Using UPET 0.3.1 and PET-OMat-S, we sought the strain along [010] under uniaxial stress at which the mean nearest-neighbour distance of PdPt3Si3Ge (Pm) comes to 2.4559 Å, with a tolerance of 0.0005 Å. Runs are available only at -3.6, -2.4, -1.2 and 0 %.

The first run, at 0 %, gives 2.4532 Å.

Since the first run was already at an end of the range and came out too low, all remaining settings lie on one side. −1.2 % is next and gives 2.4561 Å. That is within tolerance, so no further run is needed. The search took two runs.